This problem asks for the thickness of a film with (110) faces that brings the band gap of GaP (zinc blende) to 1.891 eV, within 0.040 eV. Each run is a PBE calculation in VASP. A run may be performed at each of the settings 3.9, 7.8, 11.7 and 15.6 Å, but at no other setting.

The first run, at 7.8 Å, gives 1.300 eV. The value is too low, and with only one run the direction is undetermined. The second run, at 11.7 Å, gives 1.208 eV. The direction of the last step was wrong. The next run, at 3.9 Å on the other side, gives 1.902 eV. This is within the tolerance, and the search ends here.